## A target Young's modulus among crystals of space group Cm

We search among 10 crystals of space group Cm for one with a Young's modulus of 224.7 GPa within 6.0 GPa, computing one candidate at a time with PET-OMat-S in UPET. Earlier calculations give the volume per atom for every candidate, as the following table shows.

| candidate | volume per atom (Å³) |
|---|---|
| AlGa6SbAs6 | 24.66 |
| Si4Ge5Sn | 23.38 |
| Ti3WSi8 | 14.31 |
| Ga6AsN5 | 13.35 |
| Si4GePb2C5 | 14.39 |
| MnCdO2 | 15.57 |
| Al6SbAs4P | 24.08 |
| Zn4Be2Se3S3 | 19.75 |
| Sc2GaIn3N6 | 12.10 |
| Al5In2Sb5P2 | 28.65 |

Among crystals of space group Cm, a larger volume per atom has mostly gone together with a lower Young's modulus in earlier results, and the search makes use of this.

The search opens with Zn4Be2Se3S3. Its Young's modulus is 90.8 GPa.

To raise the result, we pick Sc2GaIn3N6, whose volume per atom is smaller at 12.10 Å³. The calculation gives 227.9 GPa.

The value meets the target of 224.7 GPa within the tolerance, so this crystal is the one we want.